## Tuning the lattice parameter a of GaSb3Te2Se4 (Cm) by share of Se replaced by S

At which share of Se replaced by S does the lattice parameter a of GaSb3Te2Se4 (Cm) reach 19.4336 Å, within 0.0700 Å? This was determined by r2SCAN+D3(BJ) calculations in VASP 6.6.1. Only the following settings can be computed: 0, 25, 50, 75 and 100 %.

The first run, at 100 %, gives 18.1338 Å. The value from the first run, taken at an end of the range, was too low. Since the search cannot go further in that direction, it proceeds to 75 %, where the value is 18.8025 Å. A linear estimate from the last two results places the target near 51 %, so the next run is made at 50 %, yielding 18.8253 Å. The previous step approached the target without reaching it. A run further along, at 25 %, gives 19.0886 Å. Continuing beyond the last setting to 0 % gives 19.4740 Å, as the previous step had not gone far enough. This agrees with the target of 19.4336 Å within the tolerance, and the search ends after five runs.